To find the biaxial strain in the (0001) plane at which ZnS (P3m1) attains a volume per atom of 18.442 Å³, within 0.040 Å³, we performed a series of PBEsol calculations with VASP 6.6.1. Since runs are possible only at -3, -2, -1 and 0 %, the answer is restricted to these values.

We began at 0 %, where the calculation yields 19.235 Å³. It is known that stretching a crystal usually gives it more volume. As the current result was too high, this pointed to -2 % as the next setting, and the run there gave 18.719 Å³. The straight line defined by the last two results crosses the target at approximately -3.1 %, so the next run was made at -3 %, the nearest available setting. It yields 18.465 Å³. This value lies within the tolerance, so the search was complete after three runs.

The following table reports each of these runs in turn, following the order in which they were performed.

| strain (%) | volume per atom (Å³) |
|---|---|
| 0 | 19.235 |
| -2 | 18.719 |
| -3 | 18.465 |